Finding a target electron affinity among films with (11-20) faces that contain nitrogen

This entry follows a search among 12 films with (11-20) faces that contain nitrogen for an electron affinity of 3.48 eV, to within 0.09 eV. Each candidate was calculated in turn with HSE06 in VASP 6.6.1. Structures were relaxed with r2SCAN first, and the properties were then calculated on those fixed structures with a different method. The band gap of each candidate is known from earlier calculations and listed below.

| candidate | crystal structure | film | band gap (eV) |
|---|---|---|---|
| Al2PN(11-20) | R3m | 6.9 Å | 2.2 |
| Li5NCl2(11-20) | R-3m | 3.6 Å | 2.1 |
| ZnMoN2(11-20) | P6_3/mmc | 7.2 Å | 0.7 |
| AlIn2P2N(11-20) | P3m1 | 7.7 Å | 1.6 |
| ScAlN2(11-20) | R3m | 6.6 Å | 3.0 |
| CdSiSbN(11-20) | P3m1 | 9.8 Å | 1.4 |
| ScAl3N4(11-20) | P3m1 | 6.4 Å | 3.7 |
| In3P2N(11-20) | P3m1 | 7.9 Å | 1.5 |
| ZnGeN2(11-20) | R3m | 9.6 Å | 1.4 |
| Al2In2P3N(11-20) | P3m1 | 3.8 Å | 3.0 |
| ScGaN2(11-20) | P3m1 | 6.7 Å | 3.0 |
| Sc3AlN4(11-20) | R-3m | 4.7 Å | 0.9 |

Earlier results for films with (11-20) faces that contain nitrogen show that those with a larger band gap mostly have a smaller electron affinity. This guides the choice of the next candidate.

Starting with In3P2N(11-20), the calculated electron affinity is 4.26 eV. The result lies above the target. We therefore moved to a larger band gap and tried Al2PN(11-20) (2.2 eV), which gives 3.51 eV. This crystal meets the target of 3.48 eV and is the one we wanted. The search took two runs.